# Screening crystals of four elements for a target band gap

To find which of 10 crystals of four elements came to a band gap of 0.78 eV, within 0.10 eV, candidates were calculated singly in GPAW 26.7.0 with GLLB-SC. The geometries used here came from an earlier relaxation with PBE. For all candidates, the mean atomic mass was known beforehand:

| candidate | mean atomic mass (u) |
|---|---|
| Zn2CdSeS2 (I-4m2) | 64.38 |
| Bi4PClO4 (C2/m) | 96.63 |
| BaSrTi2O6 (P4/mmm) | 41.67 |
| Mg2ZnHgTe4 (I-4) | 103.12 |
| ScAl2Ga3N6 (P3m1) | 32.68 |
| Cd2PbSe2S (P-3m1) | 103.67 |
| GaCuAsBr (I2_12_12_1) | 72.02 |
| HfTl2As2S6 (P-3) | 84.50 |
| ZnCdHgTe3 (Cm) | 126.86 |
| TiSnPb2O6 (R3m) | 67.70 |

The search was guided by a trend seen earlier for crystals of four elements: where the mean atomic mass was higher, the band gap was mostly smaller. Zn2CdSeS2 was calculated first. Its band gap was 2.33 eV. To bring the value down, Bi4PClO4 was calculated next, its mean atomic mass being 96.63 u and thus higher. The result was 1.37 eV. A linear estimate from the last two results placed the target near a mean atomic mass of 116.45 u. The closest candidate left was ZnCdHgTe3, with 126.86 u, which gave 0.55 eV. The value lay below the target, so Cd2PbSe2S, with a lower mean atomic mass (103.67 u), followed. It gave 0.70 eV. This was the crystal sought, and the search ended after four runs.